The goal is a maximum zone-centre phonon frequency without LO shift of 573 cm⁻¹ for Mg2ZnO3 (P-6m2), within 1 cm⁻¹, by adjusting the strain along [1-100] under uniaxial stress. The runs below were done with PBE in VASP. Only the following settings can be run: -1.2, 0, +1.2 and +2.4 %.

The first calculation is at 0 % and yields 570 cm⁻¹. Too low so far. To see which way the value moves, a second run at -1.2 % is needed, and it gives 567 cm⁻¹. Fitting a straight line to the last two runs gives roughly +1.2 %. Taking the nearest available setting, +1.2 %, the result is 573 cm⁻¹. That counts as a match for the target, and the search is finished after three runs.

The full list of runs, in the order they were carried out, is below.

| strain (%) | max. phonon at Γ, no LO shift (cm⁻¹) |
|---|---|
| 0 | 570 |
| -1.2 | 567 |
| 1.2 | 573 |